## The mean nearest-neighbour distance of crystals of space group I4_1/amd: a screening study

PET-OMAD-S calculations in UPET, done one candidate at a time, are used to find which of 13 crystals of space group I4_1/amd has a mean nearest-neighbour distance within 0.0400 Å of 2.0557 Å. The mean atomic mass of each candidate is already known and is listed below.

```
candidate,mean atomic mass (u)
BiVO4,53.99
BaSrAg4As4,95.61
ZrHfN2,74.43
TiNbC2,41.20
HfTiO4,48.39
SiSn2,88.50
SrCu2O2,49.34
Mo2N,68.64
AlPt,111.03
HfTiC2,62.59
Ti2N,36.58
BiPO4,50.66
TaInO4,59.96
```

We can use a trend from earlier results for crystals of space group I4_1/amd: those with a higher mean atomic mass mostly show a larger mean nearest-neighbour distance. The search begins with TiNbC2, for which the mean nearest-neighbour distance is 2.1669 Å. Since the result is above the target, the next candidate should have a lower mean atomic mass. We choose Ti2N (36.58 u), which gives 2.0294 Å. That is within the tolerance, so the search ends with this crystal.